This entry follows a search through 11 cadmium-doped crystals that contain tin for a substitution energy of -0.29 eV, within 0.05 eV. Each candidate is calculated in turn with PET-MAD-S 1.6, using UPET 0.3.1. Earlier calculations give the change in volume per atom of each candidate, listed below.

\begin{tabular}{lrrr}
\hline
candidate & crystal structure & defect & change in volume (\%) \\
\hline
MgRuSn4 & I4/mcm & Cd-doped, cell of 24 atoms & 0.77 \\
In2Ag3Sn & P4/mmm & Cd-doped, cell of 24 atoms & -0.68 \\
ZnSnAsP & Pmm2 & Cd-doped, cell of 32 atoms & 1.43 \\
Ag5HgSn2 & Pm & Cd-doped, cell of 32 atoms & -0.92 \\
Cu3Ag3Sn2 & Pmm2 & Cd-doped, −0.75\% biaxial strain in the (100) plane, cell of 32 atoms & 0.61 \\
Cu2ZnSnS4 & I-4 & Cd-doped, cell of 32 atoms & -0.01 \\
Pd5GeSn & P4/mmm & Cd-doped, cell of 28 atoms & -0.08 \\
Cu2SnBi & P-6m2 & Cd-doped, cell of 32 atoms & -0.45 \\
Ag2HgSnTe2Se2 & Fmm2 & Cd-doped, cell of 32 atoms & -0.13 \\
In3Au2Sn & R3m & Cd-doped, cell of 24 atoms & -0.88 \\
Ni3Sn & P6\_3/mmc & Cd-doped, cell of 24 atoms & 0.00 \\
\hline
\end{tabular}

The choice is guided by earlier results for cadmium-doped crystals that contain tin, where the substitution energy is mostly higher when the change in volume per atom is larger.

Starting with Cd-doped MgRuSn4, we get 0.89 eV.

Too high. We move to a smaller change in volume per atom and try Cd-doped In2Ag3Sn (-0.68 %), which gives -0.09 eV.

That is too high, so next comes a crystal with a smaller change in volume per atom: Cd-doped Ag5HgSn2, at -0.92 %. It gives -0.39 eV.

A linear estimate from the last two results points to a change in volume per atom of about -0.84 %. The closest remaining candidate is Cd-doped In3Au2Sn, at -0.88 %, and it gives -0.29 eV.

This crystal is the one we were after, and the search ends.